Searching crystals of space group Pm that contain sulfur for a target maximum zone-centre phonon frequency without LO shift

The aim is to find, among 13 crystals of space group Pm that contain sulfur, one whose maximum zone-centre phonon frequency without LO shift is 350.99 cm⁻¹ within 10.00 cm⁻¹. Candidates are done one at a time, with MACE-MPA-0+D3(BJ) in MACE.

Known beforehand is the mean atomic mass of every candidate:

```
candidate   mean atomic mass (u)
HfPtSe2S2                     99
Hf2Se3S                      104
MgZn2CdS4                     49
HfPtSe3S                     107
TiSn3Se3S5                    67
WMoSe2S2                      84
Na2C2SN2O                     18
In4Se3S                       91
PtSn3Se3S5                    79
Zn3BeCd4S8                    57
ZrPtSe2S2                     85
GeSnSe2S2                     69
In4Te2SeS                    103
```

In crystals of space group Pm that contain sulfur, mean atomic mass and maximum zone-centre phonon frequency without LO shift mostly move in opposite directions, according to earlier results. So a higher mean atomic mass points to a lower maximum zone-centre phonon frequency without LO shift. This guides the choice.

The search starts with HfPtSe3S, whose maximum zone-centre phonon frequency without LO shift is 338.09 cm⁻¹. The value is too low. So the next pick is Hf2Se3S, whose mean atomic mass is lower, at 104 u. It gives 292.58 cm⁻¹. Hf2Se3S moved the result the wrong way despite its mean atomic mass. The mean atomic mass does not decide everything. The search continues. Since the value is too low, In4Te2SeS is tried next for its lower mean atomic mass of 103 u. It gives 254.92 cm⁻¹. The rule of thumb fails for In4Te2SeS, since the result moved away from the target. More than the mean atomic mass plays a role. The search goes on. To go up, the next choice is In4Se3S, whose mean atomic mass of 91 u is lower. It gives 267.85 cm⁻¹. That is too low. The next candidate has a lower mean atomic mass. It is WMoSe2S2, at 84 u, and it gives 412.19 cm⁻¹. By a straight line through the last two results, the target lies near a mean atomic mass of 87 u. ZrPtSe2S2 comes closest among the rest (85 u) and gives 347.61 cm⁻¹. This is the crystal that was sought. The search ends.